The candidates are 13 crystals of three elements, and the target is a density of 6.984 g/cm³, within 0.200 g/cm³. Calculations with r2SCAN in the unnamed code treat them one at a time.

The table gives the known mean atomic mass of every candidate.

| candidate | structure | mean atomic mass (u) |
|---|---|---|
| MoSi3C4 | P3m1 | 29 |
| Ca3InO | Pm-3m | 50 |
| HfSiC2 | P-4m2 | 58 |
| GaAlP2 | P3m1 | 40 |
| LuAlO3 | R-3c | 50 |
| Pb2SeS | P4/nmm | 131 |
| NiPd5Sn8 | P1 | 110 |
| Cd3HgTe4 | P-43m | 131 |
| Zn6SeS5 | P31m | 53 |
| AlInPt6 | P4/mmm | 164 |
| Ge3Sn3N8 | Imm2 | 49 |
| Mg3CdGe2 | Pn-3m | 55 |
| ZrTiC2 | R-3m | 41 |

For crystals of three elements, earlier results link a higher mean atomic mass with a higher density in most cases, which indicates where to look next.

The search opens with NiPd5Sn8, at 9.073 g/cm³. With the result above the target, the search moves to a lower mean atomic mass and takes HfSiC2 (58 u), which gives 7.328 g/cm³. A straight line through the last two results puts the target at a mean atomic mass of about 48 u. Of the remaining candidates, Ge3Sn3N8 comes nearest with 49 u and gives 7.029 g/cm³. This crystal is the one sought, which ends the search after three runs.